The question here is at which share of Sn replaced by Ge the longitudinal speed of sound of SiSn (zinc blende) reaches 5.4 km/s, within 0.1 km/s. Calculations with r2SCAN in VASP are used to answer it. Only the settings 0, 25, 50, 75 and 100 % can be used for the calculations.

The search begins at 50 %. The result is 5.7 km/s.

The result is too high. To see which way to move, a second run is made at 75 %, giving 6.1 km/s.

A straight line through the last two runs reaches the target at about 31 %. The nearest available setting is 25 %, which gives 5.4 km/s.

This is within the tolerance, so the search ends here after three runs.